For Cu3AuSn4 (C2/m), the task is to find the biaxial strain in the (001) plane at which the mean nearest-neighbour distance comes to 2.5831 Å, give or take 0.0020 Å. The runs were done with PBEsol in Quantum ESPRESSO 7.5. Since the calculations can only be done at -2.25, -1.5, -0.75 and 0 %, the question really comes down to which of these settings gets closest.

A first run at 0 % gives 2.5892 Å.
The current result is too high, and stretching a crystal usually moves its atoms apart. Putting those two together, the next setting to try was -1.5 %. It gave 2.5705 Å.
The last two points, joined by a straight line, hit the target at about -0.49 %. The nearest setting to that is -0.75 %, which comes out at 2.5797 Å.
The search ends without a match. The target of 2.5831 Å falls between the results for the neighbouring settings -0.75 % and 0 %, and both miss it by more than the tolerance. -0.75 % comes closest, with 2.5797 Å. Interpolating linearly, the target would be reached at roughly -0.48 %.